Screening crystals of space group I-4m2 for a target bulk modulus

The task is to find, among 14 crystals of space group I-4m2, a crystal whose bulk modulus is 98.96 GPa within 7.00 GPa. Each candidate is computed in turn with PBEsol in Quantum ESPRESSO. The formation energy of each candidate is known from earlier calculations and is listed in the table below.

| candidate | formation energy (eV/atom) |
|---|---|
| Zn2HgTe2Se | -0.35 |
| Al2InN3 | -0.95 |
| Cd2HgTe2Se | -0.33 |
| Al3P2N | -0.66 |
| AlIn4P5 | -0.27 |
| Zn3SeS2 | -0.76 |
| GaIn2Sb3 | -0.08 |
| AlGa2SbP2 | -0.31 |
| HfBN2Cl | -1.27 |
| Al2GaAs2N | -0.45 |
| ZrHfSi2O8 | -3.28 |
| Al2GaSbP2 | -0.31 |
| CdHg4Te5 | -0.17 |
| TaSi2C3 | 0.08 |

Earlier results for crystals of space group I-4m2 show that those with a higher formation energy mostly have a lower bulk modulus. This guides the choice of the next candidate.

We begin with Cd2HgTe2Se and obtain 44.79 GPa.

Too low, then. Next is Al2InN3, whose formation energy of -0.95 eV/atom is lower, and it yields 177.73 GPa.

The last two results, joined by a straight line, point to a formation energy of about -0.58 eV/atom. Nearest among those left is Al3P2N (-0.66 eV/atom), which yields 108.90 GPa.

To bring the result down, the search picks a crystal with a higher formation energy: Al2GaAs2N (-0.45 eV/atom). It gives 94.69 GPa.

That result matches the target of 98.96 GPa, and the search stops after four runs.